The minimum direct gap of MgO (rock salt) should come to 3.479 eV, within 0.010 eV. I search over the thickness of a film with (001) faces, with LDA in VASP. Runs are possible at 4.2, 6.2, 8.3 and 10.4 Å only.

I start at 6.2 Å. It gives 3.627 eV. Too high, direction unknown. I try 8.3 Å and get 3.723 eV. The step went the wrong way. At 4.2 Å, on the other side, I get 3.478 eV. This result is within the tolerance, so no further runs are needed.